Among 13 films with (010) faces, we want one with an ionisation energy of 4.75 eV, accepting a deviation of up to 0.10 eV. The candidates are run one by one with HSE06@PBE in GPAW. The crystal structures were relaxed beforehand with PBE, a different method from the one used for these values.

Below are the values of band gap for all candidates, as obtained in earlier calculations.

\begin{tabular}{lrrr}
\hline
candidate & crystal structure & film & band gap (eV) \\
\hline
SiGe5(010) & Imm2 & 6.1 Å, H-capped & 1.9 \\
Al6As5P(010) & Cm & 18.1 Å & 1.7 \\
Al3As2P(010) & Imm2 & 12.0 Å & 1.8 \\
Ge2SnTe2S(010) & Cm & 4.2 Å & 1.5 \\
ZnCd2Se2S(010) & Cm & 4.2 Å & 3.0 \\
SiO2(010) & Cc & 13.2 Å & 3.5 \\
SiGeO4(010) & Cmmm & 15.5 Å & 3.8 \\
Si2Sn(010) & Imm2 & 18.6 Å, H-capped & 1.0 \\
AlBN2(010) & Cm & 5.3 Å & 3.1 \\
AlB2N3(010) & Cm & 5.3 Å & 3.7 \\
Ga3AlAs4(010) & Cm & 8.1 Å & 2.0 \\
Al2GaAs2P(010) & Cm & 10.0 Å & 1.6 \\
Ge2TeS(010) & Cm & 4.0 Å & 1.7 \\
\hline
\end{tabular}

We let earlier results guide the search. For films with (010) faces, those with a larger band gap have mostly shown a higher ionisation energy. For the first candidate, SiO2(010), the result is 7.90 eV. The target lies lower, so we went to a crystal with a smaller band gap: Si2Sn(010), at 1.0 eV, which gives 4.71 eV. This is within the tolerance, so this crystal is the one sought.